Searching crystals that contain zirconium for a set longitudinal speed of sound

Which of 12 crystals that contain zirconium had a longitudinal speed of sound of 3.06 km/s, within 0.10 km/s? We calculated one candidate after another with MACE-MPA-0 in MACE 0.3.16.

The table gives the mean atomic mass of each candidate, known in advance.

```
candidate                  mean atomic mass (u)
Zr2HfSiO8 (Pmmm)                          43.08
ZrHf4PC4 (R3m)                            88.42
ZrHf5O2 (C2)                             126.96
ZrTiGe (Cmcm)                             70.57
BaZrO3 (cubic perovskite)                 55.31
ScZrAg3Hg3 (Pm)                          132.69
ZrNiRuSi2 (I-4m2)                         61.43
ZrHfInTlO6 (Cm)                           68.49
ZrHf2VN4 (P3m1)                           69.40
ZrCoF6 (Fm-3m)                            33.02
ZrHfCo4SiGe3 (Amm2)                       75.14
Zr2TiNbO8 (Pmmm)                          37.60
```

In earlier results for crystals that contain zirconium, the longitudinal speed of sound was mostly lower when the mean atomic mass was higher. The candidates were chosen with this in mind.

1. The first candidate was ZrHf4PC4, with a longitudinal speed of sound of 6.31 km/s.
2. To bring the value down, we picked ScZrAg3Hg3, with a higher mean atomic mass of 132.69 u, and obtained 3.05 km/s.

After two runs, ScZrAg3Hg3 gave 3.05 km/s and met the target.